### On the biaxial strain in the (0001) plane required for a given volume per atom in TaNbN2 (P-6m2)

The question addressed here is what biaxial strain in the (0001) plane gives TaNbN2 (P-6m2) a volume per atom of 10.9 Å³, allowing a deviation of 0.1 Å³. It is answered by calculations with PBEsol in VASP 6.6.1. The setting may take the values -1.5, 0, +1.5 and +3 % and no others.

The value obtained at +1.5 %, the starting point, is 10.7 Å³.

The result up to this point is too low. Given that stretching a crystal usually gives it more volume, the setting +3 % is taken next, and it gives 10.9 Å³. This agrees with the target of 10.9 Å³ within the tolerance, and the search ends after two runs.